**Screening films with (010) faces that contain germanium for a specified electron affinity**

Which of these 8 films with (010) faces that contain germanium reaches an electron affinity of 4.07 eV, within 0.05 eV? Candidates are calculated singly with LDA in SIESTA 5.4.2. The geometries come from an earlier relaxation with another method, PBE. From earlier calculations, the candidates have the following values of band gap.

| candidate | crystal structure | film | band gap (eV) |
|---|---|---|---|
| Ge2SiN4(010) | P2_1/m | 7.6 Å | 0.8 |
| Si7Ge(010) | Cmm2 | 9.5 Å, H-capped | 0.7 |
| Si2GeN4(010) | P2_1/m | 4.5 Å | 0.5 |
| Si5Ge(010) | Imm2 | 11.7 Å, H-capped | 0.9 |
| K2Au2GeSe4(010) | Fddd | 10.5 Å | 1.4 |
| Si2Ge2SnC(010) | Cm | 7.4 Å | 0.3 |
| GeSn(010) | P2_1/m | 6.6 Å, H-capped | 0.8 |
| Si3Ge(010) | Imm2 | 12.9 Å, H-capped | 0.5 |

Earlier results for films with (010) faces that contain germanium show band gap and electron affinity mostly moving in opposite directions: a larger band gap, a smaller electron affinity. The next candidate is chosen accordingly. First, GeSn(010). Its electron affinity comes out as 3.86 eV. This is too low, so a crystal with a smaller band gap comes next: Si7Ge(010), with a band gap of 0.7 eV. It gives 4.05 eV. This is the one looked for. It agrees with 4.07 eV within the tolerance.